## The mean nearest-neighbour distance of Ti3VO8 (C2/m) as a function of shear strain between [010] and [100]

For Ti3VO8 (C2/m), we seek the shear strain between [010] and [100] at which the mean nearest-neighbour distance comes to 1.9299 Å within 0.0007 Å, using PBE calculations in VASP 6.6.1. Calculations are available only at 0, +1.8, +3.6 and +5.4 %, so the answer must be chosen from these settings.

The first run, at 0 %, gives 1.9430 Å. A value above the target at the extreme first setting leaves only the settings on one side. Of these, +1.8 % comes next and yields 1.9400 Å.

As the previous step helped but did not suffice, the setting is moved on to +3.6 %. The result is 1.9359 Å. The last two points, joined by a straight line, meet the target at roughly +6.2 %. The closest available setting is +5.4 %, with a result of 1.9296 Å. With this result inside the tolerance, the search stops.

A complete list of the runs, in the order they were made, appears in the table below.

| strain (%) | mean nearest-neighbour distance (Å) |
|---|---|
| 0 | 1.9430 |
| 1.8 | 1.9400 |
| 3.6 | 1.9359 |
| 5.4 | 1.9296 |